Locating a prescribed density within crystals that contain arsenic

Target: a density of 5.489 g/cm³, within 0.040 g/cm³. Candidates: 11 crystals that contain arsenic. Method: PET-OMAD-S in UPET 0.3.1, one candidate per run. The candidates and their known mean atomic masses:

```
candidate     structure  mean atomic mass (u)
Al2In2SbAs3        Amm2                 78.77
In2AsP             Imm2                 83.88
Ga2InAsP2          P4mm                 65.19
Al2InAs2P          Imm2                 58.27
Ba3LaAs2           Immm                116.79
AlInAs2           P-4m2                 72.91
Ga5AsP2N2           R3m                 51.35
Al2In4SbAs5          Cm                 84.13
Al3InAs4           P2/m                 61.93
GaIn5As6           P31m                 91.11
Al2Ga2InAs4P         Cm                 63.89
```

For crystals that contain arsenic, earlier results link a higher mean atomic mass to a higher density in most cases. Candidates are chosen with this in mind.

For In2AsP, the first candidate, the density is 6.484 g/cm³. The value is too high. The candidate Al2InAs2P has a lower mean atomic mass, 58.27 u, and its result is 4.097 g/cm³. Fitting a straight line to the last two points places the target near a mean atomic mass of 73.20 u. AlInAs2, with 72.91 u, is nearest among those left and yields 4.765 g/cm³. This is too low, so the next candidate has a higher mean atomic mass: Al2In2SbAs3, with 78.77 u. It gives 4.856 g/cm³. Total: four runs. Expected mean atomic mass of the wanted crystal, from the data and the guiding rule: 78.77 u to 83.88 u. No untried candidate lies within these bounds, so the search closes here. The closest result was that of Al2In2SbAs3, with 4.856 g/cm³.